# ZnSe (zinc blende): volume per atom against biaxial strain in the (001) plane

Aim: find the biaxial strain in the (001) plane at which ZnSe (zinc blende) has a volume per atom of 22.02 Å³, within 0.02 Å³. Method: PBEsol, run in ABINIT. Calculations are limited to -2.4, -1.6, -0.8 and 0 %.

The search begins at 0 %, which gives 22.33 Å³.
−0.8 % is tried next because the value so far is too high and stretching a crystal usually gives it more volume. The result is 22.19 Å³.
On a linear estimate the target lies at about −1.77 %. The nearest setting that can be used is −1.6 %. It gives 22.03 Å³.
This is close enough, and the search ends.